The question is which of 13 crystals of three elements has a minimum direct gap of 2.8 eV, within 0.2 eV. The minimum direct gap is calculated with PBE0@PBE in GPAW 26.7.0, one candidate at a time. Structures were not relaxed in this step. They had been relaxed beforehand with PBEsol.

For each candidate, the mean atomic mass is already known. It is given below.

| candidate | structure | mean atomic mass (u) |
|---|---|---|
| Sr3AlN3 | P6_3/m | 47.41 |
| Mg2SeS | P3m1 | 39.91 |
| HfSi2O6 | C222 | 36.74 |
| AlAgO2 | P6_3/mmc | 41.71 |
| ZrHf3O8 | I-42m | 62.89 |
| Zn3Te2Se | I-4m2 | 88.39 |
| MgHgS2 | P-4m2 | 72.25 |
| MgAs2O6 | P4_2/mnm | 30.02 |
| Al3InN4 | Pm | 31.47 |
| NaNbO3 | R3c | 32.78 |
| AgInTe2 | I-42d | 119.47 |
| MgSiO3 | R32 | 20.08 |
| OsSnS | Pmn2_1 | 113.67 |

Earlier results for crystals of three elements show a trend. Those with a higher mean atomic mass mostly have a smaller minimum direct gap. This guides the choice of candidates. The first candidate is MgAs2O6. Its minimum direct gap comes out as 3.2 eV. Too high. The next pick is NaNbO3, whose mean atomic mass is higher, at 32.78 u. It gives 5.3 eV. Against expectation, NaNbO3 moved the result away from the target. The mean atomic mass does not explain everything. Since the value is too high, MgHgS2 follows. Its mean atomic mass of 72.25 u is higher. The calculation gives 2.8 eV. This is the crystal looked for. The search concludes.